The aim is to find the share of Sn replaced by Zr at which SrSnO3 (I4/mcm) has a lattice parameter a of 5.792 Å, within 0.005 Å. The lattice parameter a is calculated with SevenNet-0+D3(BJ) in SevenNet. The settings at which a run can be performed are 0, 25, 50, 75 and 100 %, and no intermediate values are available.

At 0 %, the first calculation yields 5.698 Å. Because the starting setting lies at the edge of the range and its result is too low, the remaining settings all lie on one side. Of these, 50 % is run next and yields 5.756 Å.

A straight line through the last two runs reaches the target at about 81 %. The nearest available setting is 75 %, which gives 5.774 Å. The last two runs define a straight line that meets the target at about 100 %. At 100 %, the nearest setting available, the result is 5.792 Å. That lies within the tolerance, so no further run is needed. Total: four runs.